# Setting the biaxial strain in the (001) plane to reach a chosen density in Hf2TiGeO8 (Cm)

The aim is to find the biaxial strain in the (001) plane that gives Hf2TiGeO8 (Cm) a density of 6.44 g/cm³, to within 0.01 g/cm³. We run calculations with r2SCAN in VASP 6.6.1 to find it. Only the following settings are possible for the runs: -0.5, 0, +0.5 and +1 %.

We start at 0 %. The result is 6.48 g/cm³. It is known that stretching a crystal usually lowers its density. The current value is too high, so the next setting was +0.5 %. This run gave 6.44 g/cm³. That is close enough to the target of 6.44 g/cm³. The search stops here.